## Using biaxial strain in the (0001) plane to adjust the in-plane stress of LiTi2BiO6 (R3)

For LiTi2BiO6 (R3), the in-plane stress depends on the biaxial strain in the (0001) plane. We look for the setting that gives -5.9 GPa, within 0.6 GPa, using r2SCAN in the unnamed code. The available settings are limited to -2, -1, +1 and +2 %. Other settings cannot be computed.

A first calculation at -1 % gives -2.9 GPa. Here the result is too high. Since more stretching needs more tensile stress, we can tell where to look rather than guess. The next run uses -2 %, and it yields -5.9 GPa. We are now within the tolerance, and the search is complete.